## Tuning the volume per atom of Hf3N2O3 (Cmcm) by share of Hf replaced by Ge

The question is which share of Hf replaced by Ge brings the volume per atom of Hf3N2O3 (Cmcm) to 13.258 Å³, with a tolerance of 0.200 Å³. It is answered with MACE-MPA-0+D3(BJ) calculations in MACE 0.3.16. The available settings are limited to 0, 33.3, 50, 83.3 and 100 %.

Starting at 50 %, the result is 12.566 Å³. The result lies below the target. With only one run the trend is unknown, so 100 % is tried next and gives 10.915 Å³.

Fitting a straight line to the last two results puts the target near 29 %. The run is made at 33.3 %, the nearest available setting, giving 13.181 Å³. The result lies close enough to the target of 13.258 Å³, so no further run is needed.

The table below lists all runs described above in the order they were performed.

```
share replaced (%)  volume per atom (Å³)
50                                12.566
100                               10.915
33.3                              13.181
```